Tuning the mean nearest-neighbour distance of FeNiPt (P3m1) through the biaxial strain in the (11-20) plane

Using EAM in LAMMPS, we search for the biaxial strain in the (11-20) plane that gives FeNiPt (P3m1) a mean nearest-neighbour distance of 2.5138 Å, within 0.0006 Å. The choice is limited to -0.8, 0, +0.8 and +1.6 %, because runs were possible only at these settings.

A first run at +0.8 % results in 2.5150 Å. Up to this point the value was too high. It is known that stretching a crystal usually moves its atoms apart, so the search moved to 0 % and obtained 2.5135 Å. The result lies close enough to 2.5138 Å to count as a match, and the search stopped here.